## Screening of sheets that contain selenium for electron affinity

Calculations with PBEsol in VASP, made for one candidate at a time, are used to identify which of 15 sheets that contain selenium has an electron affinity of 4.409 eV, within 0.050 eV.

The following table lists the band gap of each candidate, known from earlier calculations.

```
candidate      band gap (eV)
MgIn2Se4                 0.7
BiAsTe2Se                0.5
Hf2SnSe6                 0.4
As2Se2S                  1.5
ZrPt3Se8                 0.5
NbSeSBr2                 1.4
Bi3SbTeSe5               0.7
AlGa3In4Se2S6            2.0
Al2Ga4Se5S               2.2
Bi2TeSe2                 1.1
In3Se2S                  1.7
Bi6TeSe3S5               0.9
Pt3Te2Se4                1.1
ZrHf3Se7S                0.4
Sb2SeS2                  0.8
```

Previous results show a trend within sheets that contain selenium: a larger band gap mostly goes with a smaller electron affinity. The search uses this to choose. The search starts with MgIn2Se4, whose electron affinity is found to be 4.540 eV. The value is above the target. Moving to a larger band gap, the search turns to Sb2SeS2 (0.8 eV), which gives 4.375 eV. At 4.375 eV, the result for Sb2SeS2 lies within the tolerance, completing the search after two runs.